The search covers 13 crystals of four elements, and ends when a candidate with an effective hole mass of 1.53 mₑ, within 0.07 mₑ, is found. Each PBE calculation is done in VASP.

The candidates and their minimum direct gap, taken from earlier calculations, are shown below.

```
candidate,minimum direct gap (eV)
Al4GaBN6 (P3m1),3.4
BaLi2SnSe4 (I-42m),1.6
Mg4HfSnO8 (P2/m),3.3
ScTaPb2O6 (Amm2),2.9
Mg2ZrHfS6 (R3),2.0
LaSc2BiO6 (P-3m1),2.2
Al4In3As2P5 (Cm),1.1
MgCdSn2O4 (Pm),1.2
YAl2In2N5 (Cm),1.3
YSc4GaN6 (C2),1.3
MgAlInO4 (R3m),2.7
HfSiGeN4 (Pm),2.1
MgCd3SeS3 (R3m),1.0
```

In earlier results for crystals of four elements, those with a larger minimum direct gap have mostly had a larger effective hole mass. This trend, which holds for crystals of four elements, is used to guide the choice.

Mg4HfSnO8 is tried first and gives 2.11 mₑ.

The value is above the target. The next candidate has a smaller minimum direct gap: MgAlInO4, at 2.7 eV, which gives 2.65 mₑ.

Contrary to the rule of thumb, MgAlInO4 takes the value further from the target. Evidently the minimum direct gap is not the only factor. As the result is too high, the search moves to a smaller minimum direct gap, choosing YAl2In2N5 (1.3 eV). This gives 1.53 mₑ.

The search is complete after three runs, as this is the crystal sought.